The search covers 12 crystals that contain hydrogen, looking for a band gap of 4.7 eV give or take 0.2 eV. Each candidate is calculated in turn, with PBE+D3(BJ) in VASP.

The candidates, with their known mean atomic mass:

| candidate | structure | mean atomic mass (u) |
|---|---|---|
| H2C3Br | P2_1/c | 20 |
| Sc12H | P1 | 42 |
| H3OF | P1 | 8 |
| MgH16Cl2O8 | P1 | 9 |
| CdH4C4N2Cl2 | C2/m | 20 |
| Na3HSe | Pm-3m | 30 |
| H5C3 | P-1 | 5 |
| HCCl3 | Pnma | 24 |
| H2Se | P4mm | 27 |
| H2C2O | P2_1 | 8 |
| H4C2O | P2_1/c | 6 |
| H4C5 | P2_1/c | 7 |

Earlier results suggest a rule for crystals that contain hydrogen. Those with a higher mean atomic mass mostly show a smaller band gap, and the next candidate is picked accordingly. MgH16Cl2O8 is calculated first and gives 3.8 eV. Too low. The next candidate should have a lower mean atomic mass, so H5C3 (5 u) is tried. It gives 4.6 eV. Having found the crystal that meets the target, the search stops after two runs.